### Finding the share of As replaced by P that gives AlInAs2 (Cm) a wanted formation energy

The task: find the share of As replaced by P at which AlInAs2 (Cm) has a formation energy of −0.4977 eV/atom, to within 0.0020 eV/atom. Each run is an r2SCAN calculation in VASP 6.6.1. The choice is limited to 0, 16.7, 50, 83.3 and 100 %, the only settings at which runs can be made.

We start at 100 % and get −0.5383 eV/atom.

The first result, taken at an end of the range, was too low. That leaves settings on one side only, so we go on with 50 %, which yields −0.5114 eV/atom.

Draw a straight line through the last two results: it hits the target near 25 %. The nearest setting we can use is 16.7 %, and it gives −0.4964 eV/atom.

This is within the tolerance, so the search stops here.

The table below lists all runs described above, in the order in which they were made.

```
share replaced (%)  formation energy (eV/atom)
100                                    −0.5383
50                                     −0.5114
16.7                                   −0.4964
```